Finding the share of Sn replaced by Ge that gives SiSn (wurtzite) the wanted mean nearest-neighbour distance

We looked for the share of Sn replaced by Ge at which the mean nearest-neighbour distance of SiSn (wurtzite) comes to 2.39 Å, give or take 0.01 Å. All runs were done with PBEsol in VASP. Keep in mind that results exist only at 0, 16.7, 50, 83.3 and 100 %.

A first calculation at 83.3 % comes out at 2.41 Å.

The target is lower than that, but one point isn't enough to know which way to go. A run at 16.7 % gives 2.51 Å.

A straight line through the last two runs reaches the target at about 97 %. The nearest available setting is 100 %, which gives 2.39 Å.

That counts as a match for the target, and the search ends here after three runs.